The task is to find the biaxial strain in the (0001) plane for which the lattice thermal conductivity at 300 K of SiO2 (P3_221) equals 6.7 W/(m K), allowing 0.2 W/(m K). Runs are done with PBEsol in the unnamed code. We are restricted to -2, -1, 0, +1 and +2 %. Any other setting cannot be run.

First run at +1 %: 4.3 W/(m K). The value is too low, but a single run gives no direction. Tried −1 % next and got 6.1 W/(m K). Drawing a straight line through the last two points puts the target near −1.7 %. The closest setting on offer is −2 %. Result: 7.1 W/(m K). No setting meets the tolerance. −2 % and −1 % are neighbours and the target of 6.7 W/(m K) lies between their results, but neither is close enough. Closest is −2 %, at 7.1 W/(m K). A straight line between the two reaches the target at about −1.6 %.